The target is a volume per atom of 10.520 Å³ for TaN (rock salt), to within 0.010 Å³. Runs with r2SCAN in the unnamed code at different values of the pressure are used to locate it. Only the settings 0, 2.5, 5 and 7.5 GPa were available for the runs.

A first calculation at 0 GPa gives a value of 10.623 Å³. With the value too high, the choice of the next setting follows from the fact that pressure lowers the volume per atom. Accordingly, 2.5 GPa is tried next, and it yields 10.549 Å³.

Since the result is closer but still short of the target, we continue to 5 GPa, which yields 10.477 Å³. Since the settings 2.5 GPa and 5 GPa are neighbours and their results bracket the target of 10.520 Å³ without either falling within the tolerance, no available setting satisfies the requirement. The closest is 2.5 GPa, which gives 10.549 Å³. A straight-line estimate puts the target at about 3.5 GPa.

All runs discussed so far are summarized in the following table, listed in the sequence in which they were carried out.

<table>
<tr><th>pressure (GPa)</th><th>volume per atom (Å³)</th></tr>
<tr><td>0</td><td>10.623</td></tr>
<tr><td>2.5</td><td>10.549</td></tr>
<tr><td>5</td><td>10.477</td></tr>
</table>